The question is at which strain along [11-20] under uniaxial stress the mean nearest-neighbour distance of BiSbTe3 (R3m) reaches 3.0396 Å, within 0.0010 Å. I answered it with PBE+D3(BJ) calculations in VASP 6.6.1. The available settings for runs are -4.5, -3, -1.5 and 0 %, and no others.

At 0 %, the first run gives 3.0629 Å. The value so far is too high. Since stretching a crystal usually moves its atoms apart, the next run was -1.5 %, which gave 3.0548 Å.

The last two runs give a linear estimate of about -4.3 %. The next run is at -4.5 %, the nearest setting, and gives 3.0389 Å. The result is within the tolerance. The search is finished after three runs.

Below is each run mentioned so far, in the sequence in which it was carried out.

```
strain (%)	mean nearest-neighbour distance (Å)
0	3.0629
-1.5	3.0548
-4.5	3.0389
```